### CaHClO (P6_3mc): strain along [0001] under uniaxial stress required for a given volume per atom

This report covers a search for the strain along [0001] under uniaxial stress that gives CaHClO (P6_3mc) a volume per atom of 16.510 Å³ within 0.010 Å³, based on PBE calculations in VASP 6.6.1. The search is confined to 0, +0.8, +1.6 and +2.4 %, since runs are possible at these settings only.

The first run, at 0 %, gives 16.444 Å³. Status: the value is too low. It is known that stretching a crystal usually gives it more volume. Setting +0.8 % lies on the side this indicates, and its result is 16.517 Å³. This is within tolerance of the target, and the search ends.